The aim is to find the share of Al replaced by Ga at which Al2O3 (R-3c) has a density of 4.41 g/cm³, to within 0.10 g/cm³. Each trial setting is calculated with r2SCAN using VASP 6.6.1. Runs are available at 0, 25, 50, 75 and 100 % and at no other settings.

The first run, at 50 %, gives 5.30 g/cm³. The result is higher than wanted. Which way to move is not yet known from one run, so the next calculation is at 25 %. It gives 4.67 g/cm³. The last step did not go far enough, although its direction was right. A run further along, at 0 %, yields 3.99 g/cm³. Since 0 % and 25 % are neighbours among the available settings and the target of 4.41 g/cm³ lies between their results, there is nothing further to try. Neither result is within the tolerance. The nearer one belongs to 25 %, at 4.67 g/cm³. Interpolating linearly between them, the target would be met at roughly 15 %.

The following table gathers the runs described above, kept in the order in which they were done.

| share replaced (%) | density (g/cm³) |
|---|---|
| 50 | 5.30 |
| 25 | 4.67 |
| 0 | 3.99 |